# Share of Ti replaced by In as a control on the formation energy of Ti2O3 (R-3c)

This section traces a search for the share of Ti replaced by In at which the formation energy of Ti2O3 (R-3c) equals −1.7842 eV/atom, within 0.0700 eV/atom, based on PBE calculations performed in the unnamed plane-wave code. It should be kept in mind that the calculations were restricted to 0, 25, 50, 75 and 100 %.

At 0 %, the initial run returns −2.8868 eV/atom. Starting from an end setting, the search obtained a value below the target, so only settings on the opposite side remain under consideration. Of these, 25 % is taken next and gives −2.4546 eV/atom.

A straight line through the last two runs reaches the target at about 64 %. The nearest available setting is 75 %, which gives −1.8281 eV/atom. The target is reached at 75 %, where the value is −1.8281 eV/atom.